### A crystal with a chosen maximum zone-centre phonon frequency without LO shift among crystals that contain silver

We search 11 crystals that contain silver for a maximum zone-centre phonon frequency without LO shift of 576 cm⁻¹, within 10 cm⁻¹, calculating one candidate at a time with PET-OMat-S in UPET.

Earlier calculations give the mean nearest-neighbour distance of each candidate:

```
candidate                  mean nearest-neighbour distance (Å)
AgNbO3 (cubic perovskite)                               2.1780
CdAg2Pb (F-43m)                                         3.0737
Zn3Ga2Ag3 (Pmm2)                                        2.7815
NiAg (I4_1/amd)                                         2.7040
Cu2AgSn (Heusler)                                       2.7563
NiAgO2 (P6_3/mmc)                                       2.0193
MnCuAgSnSe4 (I-4)                                       2.4954
NiAgSn (I4/mmm)                                         2.6532
Co2NiAg (I4/mmm)                                        2.5630
CuAg (Pmmn)                                             2.6779
Li2NiAg4Pt (R-3m)                                       2.6564
```

The choice of candidate follows a pattern seen earlier for crystals that contain silver. Where the mean nearest-neighbour distance is larger, the maximum zone-centre phonon frequency without LO shift is mostly lower.

For NiAg, calculated first, the result is 219 cm⁻¹. The result is below the target. We turn to NiAgO2, whose mean nearest-neighbour distance is smaller at 2.0193 Å, and obtain 572 cm⁻¹. This result lies within the tolerance, which identifies the crystal being searched for.